This part of the work searches over biaxial strain in the (010) plane for CuSbSe2 (Pnma) until its band gap matches 0.534 eV to within 0.002 eV, using PBE calculations in GPAW. The available settings are -2.4, -1.2, 0, +1.2 and +2.4 %, and nothing in between can be run.

At 0 %, the starting point, the result is 0.530 eV. Too low so far. To see which way the value moves, we ran a second point at −2.4 % and got 0.401 eV.

That step went the wrong way, so we crossed to the other side, at +1.2 %. It gives 0.534 eV. That result falls inside the tolerance, which completes the search.

Here are all the runs so far, in the order they were made.

\begin{tabular}{lr}
\hline
strain (\%) & band gap (eV) \\
\hline
0 & 0.530 \\
-2.4 & 0.401 \\
1.2 & 0.534 \\
\hline
\end{tabular}